Among 14 crystals of space group P4mm, we look for an elastic constant C13 of 143.5 GPa within 6.0 GPa, computing each candidate with MACE-MPA-0 in MACE. Earlier calculations give the formation energy for every candidate, as the following table shows.

| candidate | formation energy (eV/atom) |
|---|---|
| Ba2ZrHfAs4 | −0.974 |
| TiNi3Ru3Mo | −0.176 |
| TiCdNiCu | −0.152 |
| FeNi9PdPt | −0.036 |
| TiCo3Ru3Mo | −0.108 |
| TiGaNiCu | −0.274 |
| TiAlNiRu | −0.647 |
| InCu9SnSb | 0.050 |
| TiAlCu2 | −0.211 |
| Ba2ZrHfP4 | −1.035 |
| YFeBC | −0.232 |
| Fe2NiPt | −0.118 |
| Ba2ZrHfN4 | −1.356 |
| TiCr2WC2 | −0.352 |

For crystals of space group P4mm, earlier results link a higher formation energy with a higher elastic constant C13 in most cases. The next choice relies on this.

The search opens with Fe2NiPt. Its elastic constant C13 is 169.1 GPa.

To lower the result, we pick TiCr2WC2, whose formation energy is lower at −0.352 eV/atom. The calculation gives 142.5 GPa.

The result lies within the tolerance. We take this crystal as the answer and end the search.